### The lattice parameter a of ZrHfS4 (P-3m1) as a function of pressure: locating a target value

At which pressure does ZrHfS4 (P-3m1) reach a lattice parameter a of 3.5567 Å, within 0.0030 Å? We determine this by LDA calculations with ABINIT. Each run must use one of the settings 0, 1, 2 and 4 GPa. Other settings are not available.

We start at 0 GPa and obtain 3.5736 Å. Known from physics: pressure usually shortens the lattice parameters. With the current value too high, the search moves to 2 GPa and obtains 3.5421 Å. The last two runs, joined by a straight line, point to roughly 1.1 GPa. At 1 GPa, the nearest setting available, the result is 3.5572 Å. With this, the target of 3.5567 Å is met within the tolerance, and the search stops.

The table that follows records each run in turn, in the order of execution.

| pressure (GPa) | a (Å) |
|---|---|
| 0 | 3.5736 |
| 2 | 3.5421 |
| 1 | 3.5572 |